For Sr2MgWO6 (I4/m), the strain along [001] under uniaxial stress is sought at which the volume per atom equals 12.92 Å³ within a tolerance of 0.01 Å³. The volume per atom is calculated with PBE using CP2K. Calculations are available only at -0.8, 0, +0.8 and +1.6 %.

The first run, at +0.8 %, gives 12.88 Å³.

So far the result is too low. It is known that stretching a crystal usually gives it more volume. The search therefore moves to +1.6 %, and the result there is 12.92 Å³.

This satisfies the tolerance. The search therefore ends, having required two runs in total.